At which biaxial strain in the (010) plane does the mean nearest-neighbour distance of Zn2PdRu (Pmm2) reach 2.613 Å, within 0.001 Å? Calculations with PET-MAD-S 1.6 in UPET are used to find it. Calculations are limited to -0.5, 0, +0.5 and +1 %.

At 0 %, the result is 2.616 Å. This is above the target. One run does not show which way to go, so a second run is made at +1 %. It gives 2.611 Å.

The last two results, joined by a straight line, reach the target at about +0.60 %. At +0.5 %, the nearest available setting, the result is 2.614 Å. This is within the tolerance, and the search ends after three runs.